Calculations with r2SCAN in VASP determine at which share of La replaced by Bi the mean nearest-neighbour distance of LaAlO3 (cubic perovskite) reaches 2.034 Å, to within 0.001 Å. No setting other than 0, 25, 50, 75 and 100 % can be run.

At 50 %, the first run yields 2.041 Å. This is too high, and a single run does not show which way to go. A second run at 100 % gives 2.034 Å. That result meets the target of 2.034 Å within the tolerance. The search stops after two runs.